Target: volume per atom of Ga2AsP (R3m) at 21.192 Å³ ± 0.030 Å³. Variable: pressure. Method r2SCAN, program VASP. Runs are available only at 0, 0.5, 1, 1.5 and 2 GPa.

Run 1, at 1.5 GPa: 21.069 Å³. Value so far is too low. Since pressure lowers the volume per atom, the next setting is 0.5 GPa, which gives 21.320 Å³.

Estimate by straight line: 1.01 GPa. Next run at 1 GPa: 21.193 Å³. That meets the tolerance. No further runs needed.